The question here is at which strain along [001] under uniaxial stress the density of W3MoO12 (P4) reaches 6.384 g/cm³, to within 0.008 g/cm³. We answer it with PBE calculations in SIESTA 5.4.2. Any answer must be taken from the settings that can actually be run, which are -2, -1, 0, +1 and +2 %.

Starting at +1 %, the result is 6.266 g/cm³. The current value is too low. It is known that stretching a crystal usually lowers its density, so -1 % is the sensible next step. The run at -1 % gives 6.356 g/cm³. The linear estimate based on the last two results is about -1.6 %, so the next run is at -2 %, the nearest available setting. It gives 6.389 g/cm³. This meets the target of 6.384 g/cm³ within the tolerance, so no further runs are needed.

All of the runs above are collected in the following table, in the order in which they were made.

| strain (%) | density (g/cm³) |
|---|---|
| 1 | 6.266 |
| -1 | 6.356 |
| -2 | 6.389 |